In this section I look for the strain along [001] under uniaxial stress that brings the band gap of AlGa2As2P (Imm2) to 0.921 eV, within 0.010 eV, with calculations done in Quantum ESPRESSO at the PBE level. Only the settings -1.2, 0, +1.2 and +2.4 % were available for the runs.

A first run was made at +1.2 % and gave 1.000 eV.

Because the value is too high and the direction is not yet known, the next run was made at -1.2 %, and it gives 1.124 eV.

A linear estimate from the last two runs puts the target near +2.7 %, so I chose the nearest available setting, +2.4 %, where the result is 0.928 eV.

This value is sufficiently close to the target, and so no further runs were needed.